Search over biaxial strain in the (001) plane for a target band gap of CaLi2GeO4 (I-42m)

Goal: the biaxial strain in the (001) plane at which the band gap of CaLi2GeO4 (I-42m) reaches 4.21 eV, within 0.02 eV. Calculations use PBEsol in VASP. Calculations can be done for 0, +1.5, +3 and +4.5 % and for no other settings.

Run 1, at +4.5 %: 3.87 eV.
Run one was at an extreme setting. The value was below the target. Only one direction is left to search. +3 % was tried next. Result: 3.98 eV.
By a straight line through the last two results, the target lies near −0.1 %. 0 % is the closest setting available. It yields 4.21 eV.
This is close enough. The search is complete after three runs.